# Finding a crystal with a given minimum direct gap among crystals of space group R3m that contain sulfur

For 9 crystals of space group R3m that contain sulfur, the aim was to find one with a minimum direct gap of 2.2 eV, within 0.1 eV. The minimum direct gap was obtained one candidate at a time, with r2SCAN+D4 in the unnamed code.

For each candidate, the mean atomic mass, which was known beforehand, is given in the following table.

| candidate | mean atomic mass (u) |
|---|---|
| Cd5SeS4 | 77 |
| CdHgS2 | 94 |
| Mg5SeS4 | 33 |
| ZnS | 49 |
| Sb2TeSeS | 96 |
| In2SeS | 85 |
| Bi2TeSeS | 131 |
| Zn5SeS4 | 53 |
| Zn2Cd2SeS3 | 66 |

Earlier results for crystals of space group R3m that contain sulfur show that those with a higher mean atomic mass mostly have a smaller minimum direct gap, and this was used to guide the choice of candidates. First, Sb2TeSeS was calculated, with a result of 0.9 eV. To bring the result up, Zn5SeS4 was taken next, as its mean atomic mass of 53 u is lower. It gave 2.2 eV. This agrees with the target of 2.2 eV within the tolerance, and the search was concluded with this crystal. In total, two runs were made.